At which pressure does the volume per atom of TaNbN2 (C2/m) come to 10.77 Å³, within 0.01 Å³? This was determined from r2SCAN calculations performed in VASP 6.6.1. Runs are available at 0, 1.5, 3 and 6 GPa and at no other settings.

An initial calculation at 0 GPa returned 10.82 Å³. The next setting, 3 GPa, was selected on physical grounds: the value so far was too high, and pressure lowers the volume per atom. This run gave 10.72 Å³. The last two results, joined by a straight line, point to about 1.5 GPa. A calculation at the nearest available setting, 1.5 GPa, gave 10.77 Å³. With this value inside the tolerance, the search was concluded.

The following table gathers every run mentioned in this section, arranged in the order in which each was made.

```
pressure (GPa)  volume per atom (Å³)
0                              10.82
3                              10.72
1.5                            10.77
```